### Target lattice parameter a of AlBAs2 (P-4m2): scan over pressure

This search looked for the pressure at which AlBAs2 (P-4m2) had a lattice parameter a of 3.6352 Å, within 0.0040 Å. All runs used PET-OMat-S in UPET. Runs could be carried out only at 0, 2, 4 and 6 GPa.

The search began with a run at 0 GPa and a result of 3.6929 Å. So far the value had been too high. It is established that pressure usually shortens the lattice parameters, so 4 GPa was chosen for the next run, and it gave 3.6368 Å. This was within the tolerance, and the search ended there.